We want to find the biaxial strain in its plane at which GaIn5Te4Se2 (single layer) has a minimum direct gap of 1.47 eV, within 0.03 eV. To find it, we use calculations with PBE, carried out in VASP. The crystal structures were relaxed beforehand with PBEsol, a different method from the one used for these values. Calculations are available only at the following settings: 0, +1, +2 and +3 %.

The search begins at +1 %, where the result is 1.55 eV. This is too high, and a single run does not show which way to go. So a second run is made at 0 %. It gives 1.70 eV. Taking the last two runs and joining them with a straight line, we expect the target at roughly +1.5 %. The closest available setting, +2 %, gives 1.38 eV. The search ends without a matching setting. Between +1 % and +2 %, which lie next to each other, the result passes through 1.47 eV, but neither of them comes within the tolerance. Of the two, +1 % is closer, with 1.55 eV. Interpolating linearly, the target would be reached at about +1.5 %.